The search covers 8 crystals of four elements, of which one with a band gap of 0.87 eV, to within 0.10 eV, is required. Each candidate is calculated individually with PBE in Quantum ESPRESSO 7.5. The formation energy of each candidate is known from earlier calculations and is listed below.

| candidate | formation energy (eV/atom) |
|---|---|
| Na7LiB4O10 (P1) | -2.0966 |
| VMo3Si4Ge4 (Imm2) | -0.2746 |
| Al4B4As3N5 (P3m1) | -0.3205 |
| RuPbSO2 (P4/mmm) | -0.5637 |
| Na6TaNbO16 (C2) | -1.3447 |
| KLaTi2O6 (P4/mmm) | -3.0343 |
| YScIn2N4 (P3m1) | -0.7556 |
| ScPb2SbO6 (Fm-3m) | -1.8120 |

Earlier results for crystals of four elements show that those with a higher formation energy mostly have a smaller band gap, and this guides the choice of candidates. VMo3Si4Ge4 is calculated first and gives 0.00 eV. This result is too low, so a crystal with a lower formation energy is taken next: YScIn2N4, with a formation energy of -0.7556 eV/atom. It gives 0.84 eV. This crystal is therefore the one sought, and the search ends.